# A crystal with a set minimum direct gap, chosen from crystals of two elements

One candidate at a time, MS2 calculations in VASP 6.6.1 give the minimum direct gap of 9 crystals of two elements, with the aim of reaching 4.829 eV within 0.200 eV. The crystal structures had been relaxed with PBE before these calculations.

The table below gives the known mean atomic mass of each candidate.

| candidate | mean atomic mass (u) |
|---|---|
| AlN (wurtzite) | 20.49 |
| CaF2 (Pnma) | 26.02 |
| WO3 (P4/nmm) | 57.96 |
| SnC (zinc blende) | 65.36 |
| HfO2 (I4_1/amd) | 70.16 |
| Si3N4 (P6_3/m) | 20.04 |
| MgF2 (Pnma) | 20.77 |
| SnC (wurtzite) | 65.36 |
| Si9Ge (R3m) | 32.54 |

Since earlier results for crystals of two elements show that those with a higher mean atomic mass mostly have a smaller minimum direct gap, the mean atomic mass of each candidate offered a guide to where its minimum direct gap would lie.

For the first candidate, Si9Ge, the calculated minimum direct gap is 1.948 eV. The result lies below the target. The next candidate therefore has a lower mean atomic mass: Si3N4, at 20.04 u, which gives 4.926 eV. This matches the target of 4.829 eV, so the search stops with this crystal.